**Screening crystals that contain tungsten for a given shear modulus**

Among 12 crystals that contain tungsten, one with a shear modulus of 106.19 GPa within 5.00 GPa is sought. Each candidate is calculated separately using PET-OMAD-S in UPET. Values of the formation energy from earlier calculations are available for the candidates and are summarised below.

| candidate | structure | formation energy (eV/atom) |
|---|---|---|
| TaW3Mo2B2P2 | Pm | -0.36 |
| WPb2 | P6_222 | 1.04 |
| VW2N3 | R32 | -0.74 |
| VWSi4 | P4/mmm | -0.49 |
| W3Mo4 | R3m | 0.00 |
| NbW2C3 | Immm | -0.08 |
| Al2W5Mo | P-4m2 | -0.07 |
| Ta2NbWGe8 | Pmmm | -0.22 |
| Nb3W | Pmma | -0.01 |
| WMoSiC | Pmm2 | -0.07 |
| ZrW3Si7Ge | I4mm | -0.38 |
| HfW2Mo3N6 | P-3m1 | -0.67 |

The choice was guided by earlier results for crystals that contain tungsten, in which a higher formation energy mostly comes with a lower shear modulus.

For the first candidate, VW2N3, the result is 159.24 GPa. The value is above the target, and Ta2NbWGe8, with a higher formation energy of -0.22 eV/atom, is tried next. It gives 109.35 GPa. The result matches the target of 106.19 GPa, so this is the crystal sought. The search took two runs.